## Strain along [010] under uniaxial stress and the minimum optical phonon frequency of ScTaO4 (Cmmm): locating a target value

We want the minimum optical phonon frequency of ScTaO4 (Cmmm) to be 69 cm⁻¹, within 2 cm⁻¹. The question is which strain along [010] under uniaxial stress gives this. Calculations with PBEsol in VASP answer it. A calculation is possible at -2, -1, 0 and +1 %, but at no other setting.

Start with +1 %. The calculation returns 32 cm⁻¹. Since the first run sits at the end of the range and gives a value that is too low, only one direction is open. We try −1 %. This gives 58 cm⁻¹. Draw a straight line through the last two results. It meets the target near −1.8 %. We run at −2 %, the closest setting. The result is 68 cm⁻¹. This meets the target of 69 cm⁻¹ within the tolerance. The search took three runs.

For reference, the runs are listed below in the order in which they were made.

| strain (%) | min. optical phonon at Γ (cm⁻¹) |
|---|---|
| 1 | 32 |
| −1 | 58 |
| −2 | 68 |